At which pressure would the volume per atom of Ni2Ge (P6_3/mmc) come to 11.917 Å³, within 0.050 Å³? This was determined by PBE calculations in GPAW. The workflow allowed runs at 0, 5, 10, 15 and 20 GPa and at no other settings.

The first run, at 15 GPa, gave 11.111 Å³.

Because pressure lowers the volume per atom, a result that was too low indicated which side to search next. The workflow ran 10 GPa and obtained 11.349 Å³.

Following a straight line through the last two points, the target was expected at about -1.9 GPa. The next run, at 0 GPa, gave 11.931 Å³.

This was within the tolerance of the target, and the search ended after three runs.